For SiGe (Pmm2), we searched for the biaxial strain in the (001) plane at which the density equals 3.716 g/cm³ to within 0.007 g/cm³, using PET-OMat-S as implemented in UPET. Only the settings 0, +0.8, +1.6 and +2.4 % are accessible in these calculations.

At +1.6 %, the first calculation yields 3.736 g/cm³.

At this point the value is too high. It is known that stretching a crystal usually lowers its density. Following this, we chose +2.4 %, which gives 3.701 g/cm³. The search ends without a setting that satisfies the tolerance. Although the target of 3.716 g/cm³ falls between the results at +1.6 % and +2.4 %, both miss it by more than the tolerance. The nearer result is that of +2.4 %, at 3.701 g/cm³, and interpolating linearly gives about +2.06 %.